Maximum atomic spin moment of MnHO2 (P2_1/c) as a function of pressure

At which pressure does the maximum atomic spin moment of MnHO2 (P2_1/c) come to 3.29 μB? The answer is found by calculations with WC in GPAW. A deviation of up to 0.01 μB is accepted. The crystal structures were relaxed beforehand with r2SCAN. Only the settings 0, 4, 8 and 16 GPa are available for runs.

A first calculation is made at 0 GPa. It returns 3.43 μB. The first run used the setting at one end of the range, and its value is too high. Only settings on one side of it remain. The next run uses 8 GPa. It gives 3.36 μB.

A straight line through the last two runs reaches the target at about 16.0 GPa. The nearest available setting is 16 GPa. The run at 16 GPa gives 3.29 μB. The result matches the target of 3.29 μB within the tolerance. No further runs are needed.